Which of 9 films with (110) faces that contain antimony has a maximum atomic spin moment of 3.741 μB, to within 0.100 μB? To answer this, candidates are calculated one after another with PBEsol, using VASP.

For each candidate, the mean nearest-neighbour distance has been determined in earlier calculations. These values are as follows.

```
candidate	crystal structure	film	mean nearest-neighbour distance (Å)
MnCo2Sb(110)	Heusler	4.2 Å	2.4315
DyNiSb(110)	half-Heusler	4.4 Å	2.5310
TiFeSb(110)	–	8 Å, Ti at the surface	2.4061
MnNi2Sb(110)	Heusler	4.2 Å	2.4843
TiZnFe2Sb2(110)	–	8 Å, Zn at the surface	2.3977
MnPtSb(110)	half-Heusler	4.3 Å	2.5390
HoSb(110)	rock salt	4.3 Å	3.0171
ScTiFe2Sb2(110)	–	8 Å, Sc at the surface	2.4760
MnNiSb(110)	half-Heusler	10.3 Å	2.4715
```

Among films with (110) faces that contain antimony, earlier results indicate that a larger mean nearest-neighbour distance mostly goes with a larger maximum atomic spin moment. The selection of candidates is guided accordingly. The search started from TiZnFe2Sb2(110), for which the calculated maximum atomic spin moment is 1.164 μB. Since the value falls short of the target, the next candidate was chosen with a larger mean nearest-neighbour distance. This is DyNiSb(110), at 2.5310 Å, and the result was 4.565 μB. From a linear estimate through the last two points, a mean nearest-neighbour distance of about 2.4987 Å is expected to meet the target. MnNi2Sb(110), with 2.4843 Å, lies closest, and it gave 3.790 μB. The result matches the target of 3.741 μB, so this is the crystal that was looked for.